We searched for the strain along [100] under uniaxial stress that brings the band gap of W4Te7Se (Pm) to 0.680 eV within 0.004 eV, calculating each setting with rev-vdW-DF2 in Quantum ESPRESSO 7.5. The available runs are restricted to 0, +0.8, +1.6 and +2.4 %, and intermediate settings were not computed.

The search began at 0 %, where the value is 0.735 eV. With the first run at an extreme setting giving too high a value, there was only one way to go, and +0.8 % was run next, giving 0.707 eV.

The last two runs, joined by a straight line, suggest roughly +1.57 %, and the nearest setting we could use, +1.6 %, yields 0.680 eV. This lies within the tolerance around the target of 0.680 eV, so the search ends after three runs.